Which of 14 films that contain magnesium has an ionisation energy of 5.490 eV, within 0.050 eV? We calculate the ionisation energy one candidate at a time with LDA in CP2K 2026.2. All structures had previously been relaxed with r2SCAN, a different method from the one used for the properties.

The candidates and their band gaps, known from earlier calculations, are listed below.

| candidate | crystal structure | film | band gap (eV) |
|---|---|---|---|
| MgS2(11-20) | R-3m | 3.9 Å | 1.5 |
| MgHgTe2(11-20) | R3m | 9.2 Å | 1.3 |
| MgCd3O4(010) | Amm2 | 12.9 Å | 0.6 |
| MgSnAs2(110) | I-42d | 8.6 Å | 0.9 |
| Mg2PCl(11-20) | P-6m2 | 9.0 Å | 1.4 |
| MgInBr3(001) | Pnma | 7.6 Å | 3.2 |
| Mg3Se2S(11-20) | P3m1 | 4.1 Å | 2.7 |
| MgCd2C3N6(010) | C2/m | 10.3 Å | 2.2 |
| MgCdSe2(11-20) | R-3m | 3.9 Å | 1.2 |
| MgZn2Se3(11-20) | P3m1 | 8.1 Å | 2.0 |
| MgTiO3(0001) | R-3 | 18.5 Å | 3.5 |
| MgZn2Te3(11-20) | P3m1 | 4.4 Å | 2.6 |
| MgCdS2(11-20) | P3m1 | 8.2 Å | 2.3 |
| MgS(10-10) | P6_3mc | 3.5 Å | 1.0 |

Earlier results for films that contain magnesium show that those with a larger band gap mostly have a higher ionisation energy, and this guided the choice of candidates.

The first calculation, for MgZn2Se3(11-20), yields 5.906 eV.

With the result too high, the search moves to MgCdSe2(11-20), whose band gap of 1.2 eV is smaller, and obtains 5.522 eV.

This is the crystal that was sought, and the search ends here.